At which biaxial strain in the (0001) plane does the minimum direct gap of ZnTe (wurtzite) reach 1.015 eV, to within 0.009 eV? Calculations with PBE in FLEUR can answer that. Runs are possible at 0, +0.8, +1.6 and +2.4 %, and at no other settings.

To begin with, a calculation at 0 % yields 1.098 eV. With the first run at a limit of the range and its value too high, the remaining candidates all lie on one side. Trying +0.8 % next gives 1.070 eV.

By a linear estimate from the last two runs, the target lies near +2.37 %. The run at +2.4 %, the nearest setting available, gives 0.927 eV. Going by a straight line through the last two runs, the target should be near +1.42 %. The nearest setting, +1.6 %, produces 1.013 eV. With that, the target of 1.015 eV is met within the tolerance after four runs.